# Selection of a crystal by formation energy from crystals of two elements

Among 9 crystals of two elements, one with a formation energy of -0.98 eV/atom, within 0.04 eV/atom, is sought. The formation energy is calculated for one candidate after another with revPBE in ABINIT 10.8.3.

Earlier calculations give the following values of the volume per atom for the candidates.

| candidate | volume per atom (Å³) |
|---|---|
| NbP (zinc blende) | 22.08 |
| CeZr3 (Cu3Au type) | 25.10 |
| LuMg3 (Cu3Au type) | 25.04 |
| NbP (I4_1md) | 16.16 |
| CaSi2 (CdI2 type) | 21.94 |
| ScZr3 (Cu3Au type) | 23.79 |
| AlIr (CsCl type) | 13.85 |
| NbP (NiAs type) | 16.15 |
| SiO2 (rutile) | 8.08 |

Earlier results for crystals of two elements indicate that a larger volume per atom mostly comes with a higher formation energy, and the candidates are chosen with this in mind.

As the first candidate, CeZr3 is calculated, and its formation energy comes out as 0.12 eV/atom. Since the target has been exceeded, NbP (I4_1md) is chosen for its smaller volume per atom of 16.16 Å³, and it gives -1.00 eV/atom. The crystal sought is thus found after two runs.